The task is to find, among 12 crystals that contain niobium, one with a density of states near the Fermi level of 0.888 states/eV per atom, to within 0.030 states/eV per atom. Each candidate is calculated separately with PBEsol in GPAW 26.7.0. Before these calculations, the structures had been relaxed with another method, PBE+D3(BJ).

For all candidates the mean atomic mass is known beforehand. The table below gives it.

| candidate | structure | mean atomic mass (u) |
|---|---|---|
| NbGaSe4 | P2/m | 79.8 |
| NbWSe2S2 | Cm | 83.1 |
| TaNbSe2S2 | Cm | 82.7 |
| NbWS4 | Pm | 67.5 |
| NbPI | P3m1 | 83.6 |
| NbWS4 | Cm | 67.5 |
| NbTeS | P6_3mc | 84.2 |
| NbWO4 | P-6m2 | 56.8 |
| NbBiI | P3m1 | 142.9 |
| NbSbI | P3m1 | 113.9 |
| NbWSe4 | P-6m2 | 98.8 |
| Nb2Se3S | P3m1 | 75.8 |

Earlier data on crystals that contain niobium show a tendency that helps here. Those with a higher mean atomic mass mostly also have a higher density of states near the Fermi level, and the next candidate is chosen accordingly.

First calculated is NbBiI, and the result is 1.101 states/eV per atom. Since the result lies above the target, we turn to a crystal with a lower mean atomic mass. This is NbSbI, at 113.9 u, and it gives 0.876 states/eV per atom. With this result the search is complete, and this is the crystal that was looked for.